AlP (zinc blende): setting the lattice thermal conductivity at 300 K by strain along [001] under uniaxial stress

This entry tracks a search over strain along [001] under uniaxial stress for AlP (zinc blende). The target is a lattice thermal conductivity at 300 K of 85.0 W/(m K) within 0.1 W/(m K), and each run uses PET-OMAD-S in UPET. Available settings for the runs: -2, -1, 0, +1 and +2 %, and no others.

The search starts at 0 %, which gives 85.3 W/(m K). Above target so far. To find out which way to go, the next run is at +1 % and gives 85.0 W/(m K). This meets the tolerance. Search finished.